## GaAlN2 (Cm): determination of the biaxial strain in the (001) plane that yields a specified minimum direct gap

At which biaxial strain in the (001) plane does GaAlN2 (Cm) attain a minimum direct gap of 2.53 eV, within 0.02 eV? The question was addressed by a series of PBE calculations in VASP 6.6.1. Calculations are available only at -2, -1, 0, +1 and +2 %.

The search was started at 0 %, where a value of 2.77 eV was obtained.

A value above the target was obtained, and one run alone gives no direction, so +2 % was tried next, with the result 2.53 eV.

This lies within the tolerance, and the search was completed.